Calculations with r2SCAN+D3(BJ) in VASP 6.6.1 are used, one candidate at a time, to find which of 9 crystals of space group Cmc2_1 reaches a minimum direct gap of 2.46 eV, allowing 0.07 eV. Values of the volume per atom from earlier calculations are available for all candidates and are shown below.

| candidate | volume per atom (Å³) |
|---|---|
| In2S3 | 23.79 |
| In2Te3 | 34.06 |
| SiP | 20.46 |
| ZrGeTe4 | 29.82 |
| GaInO3 | 12.34 |
| H2O | 9.47 |
| In2Te5 | 35.14 |
| GaInTe3 | 32.19 |
| GaInSeS2 | 23.30 |

Among crystals of space group Cmc2_1, a larger volume per atom has generally gone together with a smaller minimum direct gap in earlier results, which helps to decide which candidate to try. First to be calculated is ZrGeTe4, which comes out at 0.56 eV. As the result is too low, the search moves to a smaller volume per atom and takes SiP (20.46 Å³), which comes out at 1.53 eV. By a linear estimate from the last two results, the target corresponds to a volume per atom near 11.49 Å³. The closest remaining candidate is GaInO3 (12.34 Å³), which yields 2.22 eV. A linear estimate through the previous two points places the target at a volume per atom near 9.52 Å³. Of the untried candidates, H2O with 9.47 Å³ lies closest and comes out at 6.39 eV. The search ends here without a match. Taken together, the results so far and the rule that guided the search place the volume per atom of the wanted crystal between 9.47 Å³ and 12.34 Å³, yet none of the untried candidates falls in that range. The closest value found was that of GaInO3, at 2.22 eV.